We want the mean nearest-neighbour distance of AlCo (CsCl type) to come to 2.4054 Å, within 0.0030 Å, and ask which pressure achieves this. The answer comes from SevenNet-0 calculations in SevenNet. Only the settings 0, 5, 10, 15 and 20 GPa are open to calculation, and no values in between can be tried.

Our first calculation is made at 0 GPa. It gives 2.4725 Å. So far the value is too high. Physics gives a clear hint here: pressure usually brings the atoms closer together. Following that hint, we move to 10 GPa and obtain 2.4342 Å. Since we are closer but not yet there, the next run goes further, to 15 GPa. It gives 2.4184 Å. The last two points, joined by a straight line, reach the target at about 19.1 GPa. At 20 GPa, the nearest setting, the result is 2.4040 Å. This meets the tolerance, and no further runs are needed.